# A survey of crystals that contain calcium for a chosen Young's modulus

Which of 8 crystals that contain calcium has a Young's modulus of 93.21 GPa, within 1.00 GPa? To find out, the Young's modulus is calculated for one candidate at a time with MACE-MPA-0 in MACE 0.3.16. The volume per atom of every candidate is already known from earlier calculations, as the following table shows.

```json
[
  {"candidate": "CaLaPO", "structure": "R-3m", "volume per atom (Å³)": 22.60},
  {"candidate": "Ca12Si3SnO4", "structure": "Im-3m", "volume per atom (Å³)": 22.05},
  {"candidate": "CaHfPd4P4", "structure": "C2/m", "volume per atom (Å³)": 16.26},
  {"candidate": "SrCaSb4O12", "structure": "P-31m", "volume per atom (Å³)": 14.47},
  {"candidate": "CaZrPI", "structure": "R3m", "volume per atom (Å³)": 25.18},
  {"candidate": "SrCa2PbO", "structure": "P4/mmm", "volume per atom (Å³)": 25.10},
  {"candidate": "Ca4BiAsO", "structure": "I4mm", "volume per atom (Å³)": 25.54},
  {"candidate": "Ca2GeO4", "structure": "P2_1/c", "volume per atom (Å³)": 14.92}
]
```

Earlier results for crystals that contain calcium show that those with a larger volume per atom mostly have a lower Young's modulus. This trend guides the choice of which candidate to try next.

The search begins with SrCa2PbO, which yields 88.19 GPa. The result falls short of the target. We therefore choose CaLaPO, with its smaller volume per atom of 22.60 Å³, and the calculation gives 81.28 GPa. The result for CaLaPO moved away from the target, against the rule of thumb, so the volume per atom is clearly not all that counts. The search continues nonetheless. Since the value lies below the target, we turn to a crystal with a smaller volume per atom, namely Ca12Si3SnO4 with 22.05 Å³, and obtain 92.76 GPa. This is within the tolerance around the target of 93.21 GPa, so the crystal sought has been found.